Which of 12 crystals that contain palladium has a maximum atomic spin moment of 3.6 μB, within 0.1 μB? To answer this, the maximum atomic spin moment is calculated for one candidate at a time with r2SCAN+rVV10 in VASP.

The following table lists the mean nearest-neighbour distance of each candidate, known from earlier calculations.

| candidate | structure | mean nearest-neighbour distance (Å) |
|---|---|---|
| Fe2CoPd | P3m1 | 2.51 |
| FePd3 | Cu3Au type | 2.72 |
| CoPd | WC type | 2.61 |
| Co2Pd | I4/mmm | 2.50 |
| MnFePd2 | I-4m2 | 2.63 |
| FePd2Pt | Pmmm | 2.69 |
| FePd | CsCl type | 2.62 |
| EuPd2 | cubic Laves | 2.89 |
| Ni3Pd | R-3m | 2.47 |
| Fe3Pd | Cu3Au type | 2.63 |
| MnPd3 | Cu3Au type | 2.75 |
| CoPd | CsCl type | 2.60 |

Among crystals that contain palladium, a larger mean nearest-neighbour distance has mostly gone with a larger maximum atomic spin moment in earlier results. The choice of candidate follows this.

For the first candidate, CoPd (CsCl type), the maximum atomic spin moment comes out as 2.2 μB.

The value is below the target. Moving to a larger mean nearest-neighbour distance, the search turns to FePd3 (2.72 Å), which gives 3.5 μB.

With this value inside the tolerance, the search is complete after two runs.